This memo tracks a search on SiO2 (P6_3/mmc). The share of Si replaced by Ge is varied until the band gap is 5.212 eV within 0.100 eV. All runs use PBEsol in the unnamed plane-wave code. Runs are possible at 0, 25, 50, 75 and 100 % only.

Start at 75 %. Result: 3.372 eV. The result falls short. A second setting is needed to see the slope. At 25 % we get 4.742 eV. A linear estimate puts the target near 8 %. The run at 0 %, the nearest available, gives 5.484 eV. The search ends without a match. 0 % and 25 % are neighbours, and their results bracket 5.212 eV. Both miss the tolerance. The closest is 0 % at 5.484 eV. Linear interpolation puts the target near 9 %.

Table of all runs, in the order performed:

| share replaced (%) | band gap (eV) |
|---|---|
| 75 | 3.372 |
| 25 | 4.742 |
| 0 | 5.484 |